Goal: find which of 13 crystals that contain strontium has an elastic constant C13 of 96 GPa, within 3 GPa. We calculate the elastic constant C13 one candidate at a time with MACE-MPA-0 in MACE. Earlier calculations give the formation energy for all candidates, collected in this table.

| candidate | formation energy (eV/atom) |
|---|---|
| CsSrI2Cl (P4/mmm) | -2.004 |
| SrSi2Pb2 (P-3m1) | 0.059 |
| Sr3Ti2NbO9 (P4/mmm) | -3.185 |
| Sr2ZrSnO6 (P4/m) | -2.877 |
| Ba2SrRu3O9 (P4/mmm) | -1.871 |
| SrZnAl2As (P3m1) | -0.301 |
| SrSc2B2O7 (R32) | -3.136 |
| BaSr2Ti3O9 (P-3m1) | -3.267 |
| SrNbRu2Si2 (P4mm) | -0.361 |
| Sr3Ga2O6 (I4/mmm) | -2.547 |
| SrTiNiAs2 (I-4m2) | -0.879 |
| SrRuSO2 (P4/mmm) | -1.313 |
| SrAu2SnO4 (P-3m1) | -1.216 |

Earlier results for crystals that contain strontium show that those with a higher formation energy mostly have a lower elastic constant C13, which helps pick the next candidate.

Starting with SrTiNiAs2: 46 GPa.

That falls short. Trying a lower formation energy with Sr3Ga2O6 (-2.547 eV/atom) gives 57 GPa.

Below target. Next is Sr3Ti2NbO9, with a lower formation energy (-3.185 eV/atom). Result: 97 GPa.

Sr3Ti2NbO9 meets the target with 97 GPa, after three runs.